### Biaxial strain in the (010) plane as a control parameter for the density of NiSb2 (Pnnm)

We want to find the biaxial strain in the (010) plane at which NiSb2 (Pnnm) has a density of 8.12 g/cm³, to within 0.02 g/cm³. The calculations are done with r2SCAN in the unnamed code. Each run must use one of the settings -1.6, -0.8, 0, +0.8 and +1.6 %. Other settings are not available.

We begin with 0 %, which yields 7.92 g/cm³. Known from physics: stretching a crystal usually lowers its density. With the current value too low, the search moves to −0.8 % and obtains 8.01 g/cm³. From a linear estimate through the two most recent runs, the target should lie at about −1.78 %. The next run is at −1.6 %, the nearest available setting, and gives 8.11 g/cm³. With this, the target of 8.12 g/cm³ is met within the tolerance, and the search stops.